## Adjusting isotropic strain to reach a target pressure in MoTe2 (P6_3/mmc)

This entry records a search for the isotropic strain at which MoTe2 (P6_3/mmc) has a pressure of -2.4 GPa, to within 0.1 GPa. All runs use PBE+D3(BJ) in the unnamed code. Calculations could be carried out only at the following settings: +0.6, +1.2, +1.8 and +2.4 %.

The first run, at +1.2 %, gave -1.6 GPa. Since the value so far is too high and compressing the lattice raises the pressure, the search continued with +1.8 %. This run gave -2.4 GPa. This result falls within the accepted tolerance around the target of -2.4 GPa. No further setting was tested.